The search covers 9 crystals of space group P3m1 that contain nitrogen, looking for a formation energy of −0.95 eV/atom within 0.05 eV/atom. I calculated the formation energy for one candidate at a time, with PBEsol in the unnamed code. The table below lists the volume per atom for each candidate, as known from earlier calculations.

```
candidate   volume per atom (Å³)
AlWCN                       11.7
Hf2NbC2N                    11.6
Ga2In4Sb5N                  29.2
In4PN3                      17.6
TaAlN2                      11.8
ZrHf2CN2                    11.9
Al3SbAsN                    20.0
Zr3CrMo2N6                  10.7
InSbAsN                     22.3
```

The choice is guided by earlier results for crystals of space group P3m1 that contain nitrogen: in those, a larger volume per atom mostly came with a higher formation energy.

For the first run I took Ga2In4Sb5N, and the result is 0.09 eV/atom.

The value is too high. Going to a smaller volume per atom leads to Al3SbAsN at 20.0 Å³, which gives −0.19 eV/atom.

Too high, so the next choice is a crystal whose volume per atom is smaller. That is TaAlN2, at 11.8 Å³, and it comes out at −0.96 eV/atom.

That is close enough to −0.95 eV/atom, so the search stops with this crystal.